### Finding the biaxial strain in the (001) plane that gives AlGa3AsP3 (Cm) a set density

Using tblite 0.8.0 with GFN1-xTB, we change the biaxial strain in the (001) plane for AlGa3AsP3 (Cm) until its density lies within 0.005 g/cm³ of 3.703 g/cm³. The available settings are 0, +0.8, +1.6 and +2.4 %, and no others.

At 0 %, the first result is 3.742 g/cm³. So far the result is too high, and stretching a crystal usually lowers its density. The search therefore moves to +1.6 % and obtains 3.686 g/cm³. A straight line through the last two runs reaches the target near +1.11 %. The nearest available setting is +0.8 %, which gives 3.713 g/cm³. Neither +0.8 % nor +1.6 %, two neighbouring settings, gives a result within the tolerance, although 3.703 g/cm³ lies between their results. +0.8 % comes closest with 3.713 g/cm³. The interpolated setting is about +1.10 %.